This search covers 13 crystals that contain gold. The target is a formation energy of -0.2577 eV/atom, within 0.0300 eV/atom. r2SCAN+SOC calculations in the unnamed plane-wave code are run for one candidate at a time.

Below, the candidates are listed with their known mean atomic mass.

| candidate | mean atomic mass (u) |
|---|---|
| InAuSn2 (P-3m1) | 137 |
| Li2AuP (P6_3/mmc) | 60 |
| TiAu7Pt (Imm2) | 180 |
| Y3Zn2Au (P4/mmm) | 99 |
| AuPd2Sn (P4/mmm) | 132 |
| GaAuSnS4 (I-4) | 73 |
| In2AgAuS4 (I-4) | 83 |
| AuPb (NiAs type) | 202 |
| AgAuPdSn2 (P3m1) | 130 |
| AuPt7 (Fm-3m) | 195 |
| AuBi (NiAs type) | 203 |
| AgAu (Pmmn) | 152 |
| HfAu7Pt (Imm2) | 195 |

Earlier results indicate a rule for crystals that contain gold. Those with a higher mean atomic mass mostly show a higher formation energy. The search relies on this rule.

The search begins with Li2AuP, which gives a formation energy of -0.6575 eV/atom. The target is higher than this result. A candidate with a higher mean atomic mass is therefore chosen. AgAu, at 152 u, gives -0.0553 eV/atom. The target is estimated at a mean atomic mass of about 121 u by a straight line through the last two points, and AgAuPdSn2, with 130 u, is the closest remaining choice. It gives -0.1006 eV/atom. The value is above the target. The next candidate needs a lower mean atomic mass. Y3Zn2Au has 99 u and gives -0.5980 eV/atom. The search does not find the wanted crystal. Its mean atomic mass is expected between 99 u and 130 u, according to the results and the guiding rule. No untried candidate has a mean atomic mass in that interval. The best result so far belongs to AgAuPdSn2, with -0.1006 eV/atom. This conclusion rests on four runs in total.